## The strain along [0001] under uniaxial stress at which Zn2Cd5HgSe8 (P3m1) attains a prescribed mean nearest-neighbour distance

The mean nearest-neighbour distance of Zn2Cd5HgSe8 (P3m1) is to be brought to 2.6209 Å, within 0.0009 Å, by choosing the strain along [0001] under uniaxial stress. Calculations use PBE in VASP 6.6.1. Only the settings -2, -1, 0, +1 and +2 % are available for calculation.

At −1 %, the first run yields 2.6138 Å. The search has so far given a value that is too low. We used the fact that stretching a crystal usually moves its atoms apart to choose the next setting. That setting is 0 %. The result is 2.6181 Å. The last two runs, joined by a straight line, point to about +0.7 %. The closest available setting, +1 %, gives 2.6226 Å. Between 0 % and +1 % there is no further setting to try. The results for these two settings enclose the target of 2.6209 Å. Neither is close enough to it. The best available choice is +1 %, which gives 2.6226 Å. A linear estimate puts the target at about +0.6 %.

The table below summarizes the runs described above in their original sequence.

| strain (%) | mean nearest-neighbour distance (Å) |
|---|---|
| −1 | 2.6138 |
| 0 | 2.6181 |
| 1 | 2.6226 |